Matching a chosen electron affinity within sheets that contain magnesium

An electron affinity of 3.16 eV, to within 0.07 eV, is wanted from among 15 sheets that contain magnesium. The electron affinity is worked out in GPAW with PBE+D3(BJ), one crystal at a time.

From earlier calculations, the candidates have the following values of band gap.

| candidate | form | band gap (eV) |
|---|---|---|
| CaMg2I6 | single layer | 3.65 |
| MgZnCl4 | 3 layers | 4.51 |
| MgCdI4 | single layer | 2.31 |
| MgGeBr6 | single layer | 1.57 |
| MgZnI4 | single layer | 2.09 |
| CaMg2Cl6 | 2 layers | 5.41 |
| MgHgI4 | single layer | 2.02 |
| MgI2 | parallel, I over I | 3.85 |
| MgZnBr4 | 2 layers | 3.47 |
| MgAl2H8 | 2 layers | 4.58 |
| MgH2O2 | single layer | 3.33 |
| CaMgCl4 | 2 layers | 5.33 |
| Mg2BrCl3 | 2 layers | 5.46 |
| MgSn2O3 | 2 layers | 1.16 |
| MgCdBr2Cl2 | single layer | 3.63 |

Earlier results for sheets that contain magnesium show that those with a larger band gap mostly have a smaller electron affinity. This guides the choice here, though the rule is drawn from sheets that contain magnesium only.

The search starts with MgZnCl4, whose electron affinity comes out at 3.58 eV.

That is too high, so next comes a crystal with a larger band gap: CaMgCl4, at 5.33 eV. It gives 2.76 eV.

A straight line through the last two results puts the target at a band gap of about 4.93 eV. Of those left, MgAl2H8 comes nearest (4.58 eV) and gives 3.18 eV.

This is the crystal that was looked for, so the search ends here.